Runs with WC in Quantum ESPRESSO 7.5 were carried out on WS2 (single layer) to find the biaxial strain in its plane that gives a mean nearest-neighbour distance of 2.4026 Å, within 0.0010 Å. For this question, results can be obtained at -2, -1, 0, +1 and +2 % only.

A first run was made at -1 %, giving 2.3990 Å. With the value so far being too low, the search is moved towards +1 %, because stretching a crystal usually moves its atoms apart. This run gives 2.4116 Å. The linear estimate based on the last two runs is about -0.4 %. Since 0 % is the nearest available setting, it was chosen, giving 2.4051 Å. The search is concluded without a suitable setting being found. The target, 2.4026 Å, falls between the results for -1 % and 0 %, but both lie outside the tolerance. The best result is 2.4051 Å, obtained with 0 %, and the target would be reached at about -0.4 % by linear interpolation.